The task is to find which of 12 crystals that contain calcium comes to a formation energy of −2.8644 eV/atom, allowing 0.1000 eV/atom. The candidates are calculated with r2SCAN in VASP, one at a time. The table below lists the volume per atom of each candidate, taken from earlier calculations.

```
candidate    structure  volume per atom (Å³)
SrCa3In2Pd4         P1                 23.74
SrCa2Sb2         P-3m1                 36.67
SrCaTi2O6       P4/mmm                 11.73
BaCaPdO3          C2/c                 15.52
CaO          rock salt                 13.88
Ca3SnSe4          Pmmm                 26.75
CaGeCO            P3m1                 17.16
CaZr2PbO6       P4/mmm                 14.16
CaMg3Se4         Pm-3m                 22.05
SrCaZr2O6         Imm2                 13.55
CaTiO3             R3m                 11.59
Ca3LaGe8         P-4m2                 23.70
```

Previous results for crystals that contain calcium indicate that the formation energy is mostly higher where the volume per atom is larger. This relation guided the search. For the first candidate, CaMg3Se4, the calculated formation energy is −1.6172 eV/atom. Since the result is above the target, a crystal with a smaller volume per atom is chosen next. This is CaZr2PbO6, whose volume per atom is 14.16 Å³, and it gives −3.0850 eV/atom. A straight line through the two latest results points to a volume per atom near 15.35 Å³. The remaining candidate closest to this is BaCaPdO3 (15.52 Å³). The calculation yields −2.2242 eV/atom. Since no untried candidate has a volume per atom between 14.16 Å³ and 15.52 Å³, which is where the results and the search rule place the wanted crystal, the search ends without a result. CaZr2PbO6 came closest, with −3.0850 eV/atom.